At which share of Ru replaced by Mo does the mean nearest-neighbour distance of RuSi (WC type) reach 2.471 Å, within 0.002 Å? We answer this with PET-OMat-S calculations in UPET. For this question, the workflow performs runs at 0, 25, 50, 75 and 100 % and at no intermediate setting.

We start at 75 % and obtain 2.491 Å.

To find the direction after a result above the target, we run at 50 % and obtain 2.481 Å.

From a linear estimate on the last two points, the target lies at about 25 %. The run at the nearest setting, 25 %, gives 2.478 Å.

We keep the direction and extend the step to 0 %. The result is 2.466 Å.

Both neighbouring settings, 0 % and 25 %, miss the tolerance, although their results lie on either side of the target of 2.471 Å. Of the two, 0 % is closer, with 2.466 Å. A linear estimate puts the target at about 10 %.